For MgF2 (fluorite), the aim is a volume per atom of 9.53 Å³, within 0.06 Å³, by adjusting the pressure. Each run is calculated with MACE-MPA-0 in MACE. Calculations are available only at 0, 4, 8 and 16 GPa.

The first run, at 0 GPa, gives 10.23 Å³. The value so far is too high. Since pressure lowers the volume per atom, the next setting is 4 GPa, which gives 9.85 Å³.

A straight line through the last two runs reaches the target at about 7.4 GPa. The nearest available setting, 8 GPa, gives 9.54 Å³. This falls within the tolerance, which concludes the search.